## Selecting one of the crystals of four elements by its band gap

Among 14 crystals of four elements, one was sought whose band gap came to 0.79 eV, to within 0.10 eV. The candidates were calculated one by one with HSE06@PBE, using GPAW. All structures used here had first been relaxed with PBE.

Before the search, the mean atomic mass of every candidate was available. These values are listed in the table that follows.

```
candidate   structure  mean atomic mass (u)
SrHfAl2O6       P-3m1                 41.61
ZnCdHgTe3        Imm2                126.86
Mg2HfGeO6          R3                 39.57
Mg2Zn2TeS3       Pmm2                 50.39
NaLiI6O16         P-4                 43.64
Cd2SeSO8         Amm2                 38.65
BiSbAs2O10        P-1                 45.76
ZnPb2Te2S        P3m1                127.84
LiLa2RuO6      P2_1/c                 48.18
MgZnCd2Se4         Pc                 78.80
KTaSO2           P4mm                 56.82
BaCdSbF        P4/nmm                 97.62
ZnGa4HgS8          C2                 57.24
Cs3BiSbBr9       P3m1                103.47
```

In choosing among the candidates, use was made of earlier results for crystals of four elements: those with a higher mean atomic mass had mostly shown a smaller band gap.

1. For SrHfAl2O6, the first candidate, the band gap was 4.51 eV.
2. Since the result was too high, the search moved to ZnCdHgTe3, a crystal with a higher mean atomic mass of 126.86 u. Its value was 0.85 eV.

This crystal matched the target, and the search was complete after two runs.